**Share of Zr replaced by Hf as a handle on the volume per atom of Zr2Si2SeS (P4mm)**

The goal is a volume per atom of 17.00 Å³, within 0.02 Å³, for Zr2Si2SeS (P4mm). The setting to adjust is the share of Zr replaced by Hf, and each run uses PET-OMAD-S in UPET. Keep in mind that calculations are possible at 0, 25, 50, 75 and 100 % only.

The first run, at 100 %, gives 16.93 Å³.

Since the starting setting was an extreme one and its result came out too low, the search can only move in one direction. Trying 75 % gives 17.01 Å³. With this, the result is within the tolerance and we stop after two runs.